**Finding the biaxial strain in the (0001) plane at which Sr2TlAsI2 (P-6m2) reaches a target mean nearest-neighbour distance**

The question addressed here is which biaxial strain in the (0001) plane brings the mean nearest-neighbour distance of Sr2TlAsI2 (P-6m2) to 3.3530 Å, to within 0.0020 Å, and it is answered by a series of PBE calculations with GPAW 26.7.0. Runs are available at 0, +0.75, +1.5 and +2.25 % and at no other setting.

Starting at +1.5 %, we obtain 3.3649 Å. As the current result is too high and stretching a crystal usually moves its atoms apart, the search continues on the side this indicates, with 0 %. That run gives 3.3433 Å. From a straight line through the last two points, the target should lie at about +0.67 %. The closest setting that can be used is +0.75 %, which yields 3.3540 Å. The result therefore agrees with the target of 3.3530 Å within the tolerance, and no further runs are needed.